Problem: at which biaxial strain in the (0001) plane does the mean nearest-neighbour distance of WSeS (P6_3mc) reach 2.4244 Å, to within 0.0010 Å? We answer this with PET-OMAD-S+D3(BJ) calculations in UPET. Keep in mind that calculations are available only at -2, -1, 0, +1 and +2 %, so the answer has to be one of these settings.

The calculation at 0 % comes out at 2.4303 Å.

So far the result is too high. Recall that stretching a crystal usually moves its atoms apart. Following that, we try -1 % next and obtain 2.4238 Å.

That is close enough to the target of 2.4244 Å, and the search ends after two runs.

Interpolated between the runs we made, the setting for exactly 2.4244 Å is about -0.91 %.